The aim here is to identify, among 8 crystals of four elements, a crystal whose refractive index equals 1.5 within 0.1. Candidates are calculated one after another with PBEsol in VASP.

The table below lists the minimum direct gap of each candidate, taken from earlier calculations.

| candidate | structure | minimum direct gap (eV) |
|---|---|---|
| Ba2LuSbO6 | Fm-3m | 3.49 |
| SrLaScO4 | I4mm | 3.29 |
| BaSrIN | R3m | 1.50 |
| ScGaIn2O6 | R3 | 2.55 |
| LiZnAlF6 | P312 | 6.13 |
| BaNa4S2Br2 | P4/mmm | 2.14 |
| KNaI2O8 | R-3m | 2.20 |
| YAl2InN4 | C2/m | 1.98 |

The choice is guided by a trend in earlier results for crystals of four elements: those with a larger minimum direct gap mostly show a lower refractive index.

For BaNa4S2Br2, the first candidate, the calculation yields 1.8. This result is too high, so a crystal with a larger minimum direct gap is taken next: SrLaScO4, with a minimum direct gap of 3.29 eV. It gives 2.2. The result for SrLaScO4 has moved away from the target, contrary to the rule of thumb, which indicates that the minimum direct gap is not the only factor involved. The search nonetheless continues. Since the value exceeds the target, the next candidate should have a larger minimum direct gap. The choice falls on LiZnAlF6 (6.13 eV), which gives 1.5. The result matches the target of 1.5, so this crystal is the one sought.